**Finding the biaxial strain in the (001) plane that gives AlIn3Pt2 (Cmmm) the density we want**

Which biaxial strain in the (001) plane gives AlIn3Pt2 (Cmmm) a density of 10.592 g/cm³, to within 0.020 g/cm³? We find out by calculating with PET-MAD-S 1.6 in UPET. The settings we can actually compute are -4.5, -3, -1.5 and 0 %, and that is the full list.

Running first at −1.5 %, we get 10.264 g/cm³. Right now we are too low. Here the physics helps: stretching a crystal usually lowers its density. That points us to −3 %, which gives 10.419 g/cm³. If we draw a straight line through the last two points, it reaches the target near −4.7 %. We run the closest available setting, −4.5 %, and get 10.597 g/cm³. We hit the target at −4.5 %, with 10.597 g/cm³, after three runs.

Below, the runs appear in the order we made them, each one as described above.

| strain (%) | density (g/cm³) |
|---|---|
| −1.5 | 10.264 |
| −3 | 10.419 |
| −4.5 | 10.597 |